## Which of the crystals of two elements has the wanted maximum zone-centre phonon frequency without LO shift

The task is to find, among 10 crystals of two elements, a crystal with a maximum zone-centre phonon frequency without LO shift of 330 cm⁻¹, give or take 10 cm⁻¹. We compute the candidates one by one with PBEsol in the unnamed code.

Earlier calculations give the volume per atom of each candidate. They are listed below.

| candidate | structure | volume per atom (Å³) |
|---|---|---|
| NbAl2 | I4/mmm | 16.1 |
| BP | zinc blende | 11.5 |
| Al5Co | P2/m | 14.3 |
| Co2Mo | cubic Laves | 11.6 |
| Pt2W | I4/mmm | 15.3 |
| CuSe | zinc blende | 19.7 |
| V3Sn | Pm-3n | 14.7 |
| TaMo2 | P4/mmm | 16.0 |
| Al5Fe3 | P4/mmm | 12.2 |
| In2O3 | R-3c | 12.8 |

Among crystals of two elements, volume per atom and maximum zone-centre phonon frequency without LO shift mostly move in opposite directions: a larger volume per atom tends to mean a lower maximum zone-centre phonon frequency without LO shift. This guides our choice.

We calculate Al5Fe3 first and get 441 cm⁻¹. Since the result is too high, the next candidate has a larger volume per atom: In2O3, at 12.8 Å³, giving 589 cm⁻¹. This breaks the rule of thumb: In2O3 lands further from the target. The volume per atom is only a rough guide. The search goes on. Since the result is too high, the next candidate has a larger volume per atom: NbAl2, at 16.1 Å³, giving 326 cm⁻¹. That matches 330 cm⁻¹. The search ends after three runs.